The task is to find, among 11 crystals that contain arsenic, a crystal with a volume per atom of 21.297 Å³ give or take 0.300 Å³. We work through the candidates one by one, using PBE+D3(BJ) in SIESTA.

The table below lists the mean atomic mass of each candidate, which is already known.

\begin{tabular}{lr}
\hline
candidate & mean atomic mass (u) \\
\hline
AlGa4As5 (R3m) & 68 \\
In4SbAsP2 (P-42m) & 90 \\
Ga5As4P (R3m) & 68 \\
Ga4As3P (Pm) & 67 \\
In4As3P (Pm) & 89 \\
Al4As3P (Pm) & 45 \\
Ga8As3P5 (Pm) & 59 \\
Al6SbAsP4 (Cm) & 40 \\
RbLuAsI (R3m) & 116 \\
Al8As3P5 (Pm) & 37 \\
AlInAs2 (F-43m) & 73 \\
\hline
\end{tabular}

Earlier results show that, for crystals that contain arsenic, the volume per atom is mostly larger where the mean atomic mass is higher. This is the rule we use to pick candidates.

1. Our first calculation is for Ga4As3P, with a result of 22.701 Å³.
2. The value lies above the target, so we turn to Ga8As3P5, whose mean atomic mass of 59 u is lower. It comes out at 21.578 Å³.

With that, this crystal meets the target of 21.297 Å³, and no further candidates need checking.